# Searching among films with (110) faces for a given surface energy

The task is to find, among 10 films with (110) faces, a crystal with a surface energy of 1.259 J/m², to within 0.050 J/m². Each candidate is calculated separately with PBE in GPAW.

For every candidate, the mean nearest-neighbour distance is already known from earlier calculations. Here they are.

```
candidate     crystal structure    film  mean nearest-neighbour distance (Å)
ScAuSn(110)        half-Heusler   6.9 Å                                2.799
ScVSi4(110)                F222   8.4 Å                                2.505
Ti2ZnSi(110)               Pmmm   4.5 Å                                2.638
Ge2N2O(110)                Imm2   5.9 Å                                1.790
Li3Sb(110)                Fm-3m  13.9 Å                                2.746
SrS(110)              rock salt   6.4 Å                                2.971
Fe2Co(110)                 Cmme   4.6 Å                                2.409
Al2CoNi(110)             P4/mmm   8.2 Å                                2.443
ZnCu(110)             CsCl type  10.5 Å                                2.554
CdS(110)            zinc blende  16.8 Å                                2.526
```

In earlier results for films with (110) faces, crystals with a larger mean nearest-neighbour distance mostly show a lower surface energy. The choice of candidate follows this trend.

We start the search with Al2CoNi(110) and obtain 1.757 J/m². We are above the target, so the next crystal should have a larger mean nearest-neighbour distance. Ti2ZnSi(110) fits, with 2.638 Å, and gives 1.553 J/m². Following the straight line through the last two results leads to a mean nearest-neighbour distance near 2.919 Å. The best match left is SrS(110), at 2.971 Å. Its value is 0.879 J/m². From the last two points, a straight line gives a mean nearest-neighbour distance of about 2.783 Å for the target. We pick ScAuSn(110), whose mean nearest-neighbour distance of 2.799 Å is nearest, and obtain 1.240 J/m². This is within the tolerance of the target, so this crystal is the one we were looking for.